Elastic constant C33 of Be (hcp) as a function of pressure

The aim is the pressure at which Be (hcp) has an elastic constant C33 of 407.17 GPa, within 2.00 GPa. Runs with PBEsol in Quantum ESPRESSO 7.5 are used to find it. The available settings are limited to 0, 1.5, 3, 4.5 and 6 GPa.

A first calculation at 4.5 GPa yields 418.94 GPa. With the result too high and only one run so far, a second is made at 3 GPa: 407.57 GPa. At 3 GPa, the value 407.57 GPa lies within the tolerance, and the search ends after two runs.